The Debye temperature of AgBr (zinc blende) depends on the share of Ag replaced by Cu. We seek the setting that gives 109 K, within 4 K, using calculations with PBEsol in the unnamed plane-wave code. The search is restricted to the settings at which runs can be performed, namely 0, 25, 50 and 100 %.

Starting at 50 %, we obtain 129 K.
The result lies above the target. To learn in which direction to move, we make a second run at 25 % and obtain 110 K.
With 110 K at 25 %, the target is met. The search required two runs.